Screening crystals of space group Cm for a target minimum direct gap

Which of these 10 crystals of space group Cm has a minimum direct gap of 2.3 eV, within 0.1 eV? I calculated the minimum direct gap one candidate at a time with LDA in SIESTA. Here is the volume per atom for each candidate, taken from earlier calculations.

```
candidate,volume per atom (Å³)
AlB2PN2,11.96
Al3Ga2InN6,11.31
Al3GaSb3As,27.06
Al4As3P,21.93
Ga4As3P,21.72
GaIn3TeSe3,28.66
Ga4SbAsP2,22.42
CdSn5O6,16.65
YAl2GaN4,12.21
Mg3HgO4,12.86
```

For crystals of space group Cm, previous results show the minimum direct gap is mostly smaller where the volume per atom is larger. We use this to pick the next candidate. I started with Mg3HgO4, which gives a minimum direct gap of 0.7 eV. The result is below the target, so the next candidate should have a smaller volume per atom. Al3Ga2InN6 has 11.31 Å³ and comes out at 2.3 eV. This crystal fits the target of 2.3 eV. The search ends here.